**Picking a crystal by density from crystals of space group C2/m that contain nitrogen**

Question: which of the 13 crystals of space group C2/m that contain nitrogen has a density of 10.68 g/cm³, within 0.20 g/cm³? I calculate the density with PET-OMAD-S in UPET, one candidate at a time.

The mean atomic mass is already known for every candidate:

<table>
<tr><th>candidate</th><th>mean atomic mass (u)</th></tr>
<tr><td>Hf2V2CN3</td><td>64</td></tr>
<tr><td>Sc2AlGaN4</td><td>30</td></tr>
<tr><td>HfMo3N4</td><td>65</td></tr>
<tr><td>Sc3Ga2N5</td><td>34</td></tr>
<tr><td>MgPbC2N4</td><td>39</td></tr>
<tr><td>YSc2GaN4</td><td>38</td></tr>
<tr><td>AlIn2N3</td><td>50</td></tr>
<tr><td>Ti6C5N</td><td>30</td></tr>
<tr><td>TaZnCdN3</td><td>67</td></tr>
<tr><td>Y6ScInN8</td><td>50</td></tr>
<tr><td>MgZn3W4N8</td><td>67</td></tr>
<tr><td>YSc6InN8</td><td>37</td></tr>
<tr><td>TiMo5N6</td><td>51</td></tr>
</table>

Among crystals of space group C2/m that contain nitrogen, a higher mean atomic mass has mostly gone with a higher density in earlier results, so I let the mean atomic mass guide my choice.

First candidate: Y6ScInN8. Its density comes out as 6.12 g/cm³.

Since the value is too low, I pick MgZn3W4N8, whose mean atomic mass is higher at 67 u. Result: 11.35 g/cm³.

Drawing a straight line through the last two points, I expect the target near a mean atomic mass of 65 u. I take HfMo3N4 (65 u) and get 10.57 g/cm³.

This is the crystal I was looking for, and the search ends after three runs.